**Share of Cd replaced by Ba required for a given density of CdO (rock salt)**

The aim is to find the share of Cd replaced by Ba at which CdO (rock salt) has a density of 7.91 g/cm³, within 0.20 g/cm³. The density is calculated with PBEsol in VASP. For this search, runs are limited to 0, 25, 50, 75 and 100 %.

At 25 %, the first calculation yields 7.42 g/cm³. Since the value is too low and its dependence on the setting is not yet known, a second run is made at 0 %. It gives 8.18 g/cm³. Neither 0 % nor 25 % reaches the tolerance, although the target of 7.91 g/cm³ lies between their results and the two settings are neighbours. The search therefore ends without a match. Closest: 0 %, with 8.18 g/cm³. By linear interpolation, the target would be reached at about 9 %.